# Biaxial strain in the (0001) plane and the in-plane stress of TiCoGe (P-62m)

At which biaxial strain in the (0001) plane does the in-plane stress of TiCoGe (P-62m) come to 1.3 GPa, within 0.3 GPa? The question is addressed by calculations with MACE-MPA-0, carried out in MACE. Runs can be carried out at -1.5, -0.75, +0.75 and +1.5 %, and at no other settings.

The first run, at +1.5 %, gives 2.4 GPa.

It is known that more stretching needs more tensile stress. With the current value too high, the search therefore continues at +0.75 %, where the result is 1.3 GPa.

In total two runs were needed, as this result falls within the tolerance.